Target: a mean nearest-neighbour distance of 2.486 Å for Si3Ge3Sn2 (Cm), within 0.001 Å. Variable: strain along [001] under uniaxial stress. Method: GFN1-xTB in tblite 0.8.0. The calculations can be done at -0.8, 0, +0.8 and +1.6 % and at no other setting.

First run: -0.8 %, giving 2.483 Å. Because stretching a crystal usually moves its atoms apart and the current value is too low, the next setting to try is 0 %. This yields 2.486 Å. The target was 2.486 Å. This result is within the tolerance, so the search ends.